Among 15 crystals that contain caesium, which one has a band gap of 1.12 eV, within 0.20 eV? Calculations with SCAN in VASP 6.6.1 check one candidate at a time. The crystal structures were relaxed beforehand with a different method, r2SCAN.

The mean atomic mass of each candidate is already known:

| candidate | structure | mean atomic mass (u) |
|---|---|---|
| CsReO4 | I4_1/amd | 64 |
| CsSnI3 | cubic perovskite | 126 |
| Cs4Bi2AsCl3 | Cm | 113 |
| Cs2LiLaBr6 | Fm-3m | 89 |
| CsAuI3 | I4/mmm | 142 |
| Cs4Si3S3 | Fmm2 | 71 |
| CsRb3As4O8 | Pm | 51 |
| CsRbPdBr3Cl3 | C2 | 75 |
| Cs3RbAs4O8 | Pm | 57 |
| Cs2Pd2PtS4 | Fmmm | 89 |
| Cs3SnPb2I9 | P-3m1 | 138 |
| Cs3HF2 | Immm | 73 |
| CsNb2BiO7 | P4/mmm | 58 |
| Cs2O | R-3m | 94 |
| Cs4As3Cl3 | Cm | 86 |

The rule for crystals that contain caesium is simple. A higher mean atomic mass mostly comes with a smaller band gap. So mean atomic mass guides the search.

The first candidate is Cs2Pd2PtS4. Its band gap comes out as 1.54 eV.

That is too high. So a crystal with a higher mean atomic mass is next: Cs2O, with 94 u. It gives 1.24 eV.

The result meets 1.12 eV. This is the crystal we sought, found after two runs.